Using the unnamed code with r2SCAN, the Debye temperature is calculated for candidates from 11 crystals of space group Cm, one at a time, until one reaches 170.22 K within 10.00 K. The volume per atom of each candidate is known from earlier calculations and is listed below.

```
candidate     volume per atom (Å³)
ScAlInBP4                    18.85
Zn3HgSe4                     24.32
W2P3N                        14.55
AgSi2P3                      19.38
Cu4SiGeTe6                   26.43
GaCdCuS3                     20.66
Si7Ge4C                      19.06
Hg4Se3S                      28.67
AlB2SbAsP                    17.53
Al2B4Sb2As3P                 17.90
CdCu2PbTeS3                  24.13
```

Previous results show a tendency, within crystals of space group Cm, for a larger volume per atom to go with a lower Debye temperature. This informs the order in which candidates are examined.

1. A first calculation, for AlB2SbAsP, returns 528.12 K.
2. The result lies above the target. The next choice, Cu4SiGeTe6, has a larger volume per atom of 26.43 Å³ and gives 234.72 K.
3. A straight line through the two most recent results gives an estimated volume per atom of 28.39 Å³ for the target. Hg4Se3S, whose volume per atom of 28.67 Å³ is the nearest available, gives 144.14 K.

The search ends without a match. Judging by the results so far and the rule used to guide the search, the sought crystal should have a volume per atom between 26.43 Å³ and 28.67 Å³, yet none of the untried candidates falls within that range. The closest result was that of Hg4Se3S, at 144.14 K.